Exercise: which of 8 crystals that contain oxygen has a band gap of 3.38 eV, within 0.10 eV? The band gap is calculated with PBE+D2 in Quantum ESPRESSO, one candidate at a time. The crystal structures were relaxed beforehand with PBE. The table lists the known mean atomic mass of each candidate.

| candidate | mean atomic mass (u) |
|---|---|
| SiO2 (Cc) | 20.0 |
| ScGaO3 (R-3) | 32.5 |
| NaCuO (I4/mmm) | 34.2 |
| GeO2 (rutile) | 34.9 |
| NaNbO3 (R3m) | 32.8 |
| Mg2Zn5O7 (R3m) | 34.8 |
| VO2 (rutile) | 27.6 |
| TiO2 (P6_222) | 26.6 |

What do earlier results tell us? For crystals that contain oxygen, the band gap is mostly smaller when the mean atomic mass is higher. We pick candidates with this in mind.

For SiO2, the first candidate, we get 5.57 eV.

This is too high. So we pick a crystal with a higher mean atomic mass: TiO2, with 26.6 u. It gives 3.36 eV.

The search ends here, since this crystal is the one we looked for.